Which of 10 crystals of space group P3m1 has a minimum direct gap of 3.37 eV, to within 0.10 eV? We calculate the minimum direct gap for one candidate at a time, using TPSS in VASP. These calculations start from crystal structures that had been relaxed with another method, namely PBEsol.

The mean atomic mass is already known for all the candidates. It is listed below.

| candidate | mean atomic mass (u) |
|---|---|
| ScGaN2 | 36 |
| MgCd5Se6 | 88 |
| MgCd5Te6 | 113 |
| ScAlN2 | 25 |
| Ga3AlAs4 | 67 |
| Si7Ge5 | 47 |
| Zn2SeS | 60 |
| Cd2SeS | 84 |
| Al5GaN6 | 24 |
| ZnCdTe2 | 108 |

In earlier results for crystals of space group P3m1, the mean atomic mass and the minimum direct gap mostly move in opposite directions, with a higher mean atomic mass going with a smaller minimum direct gap. This tells us which candidate to pick.

We start with MgCd5Te6, whose minimum direct gap comes out as 1.18 eV.

That falls short of the target, so we choose a candidate with a lower mean atomic mass, namely ScGaN2 at 36 u. The calculation gives 2.31 eV.

That is too low, so we pick a crystal with a lower mean atomic mass: Al5GaN6, whose mean atomic mass is 24 u. It gives 3.43 eV.

That falls within the tolerance, so the search among the crystals is complete.